We wish to determine the biaxial strain in the (0001) plane that brings the in-plane stress of TiNbAlC (P-6m2) to -2.027 GPa, to within 0.400 GPa. The calculations are made in VASP with PBEsol. In the present case, a calculation can be run at -1, -0.5, +0.5 and +1 % only.

The first run, at -1 %, gives -3.794 GPa. Our result is too low, and we use what is known to decide the next step. As more stretching needs more tensile stress, the appropriate setting is +0.5 %. With it we obtain 1.746 GPa.

Assuming a straight line through the two most recent points, we expect the target at about -0.52 %. The run at -0.5 %, the nearest available setting, gives -1.846 GPa. With this result the target is met within the tolerance. In total the search required three runs.